The question was at which pressure the lattice parameter b of TaAsTe4 (Cmmm) comes to 9.7713 Å, within 0.0080 Å. I answered it by calculations with PBE in CP2K 2026.2. Runs are possible only at the following settings: 0, 0.5, 1 and 2 GPa.

The starting point was 0 GPa, where the result was 9.8351 Å. It is known that pressure usually shortens the lattice parameters. As the value was too high, the next run used 1 GPa, and the result was 9.7480 Å.

A linear estimate from the last two runs places the target at about 0.73 GPa. I ran the nearest available setting, 0.5 GPa, and obtained 9.7895 Å. The search ends without a suitable setting. Between the neighbouring settings 0.5 GPa and 1 GPa, the results enclose 9.7713 Å, yet both fall outside the tolerance. The nearest is 0.5 GPa, at 9.7895 Å, and linear interpolation places the target at roughly 0.72 GPa.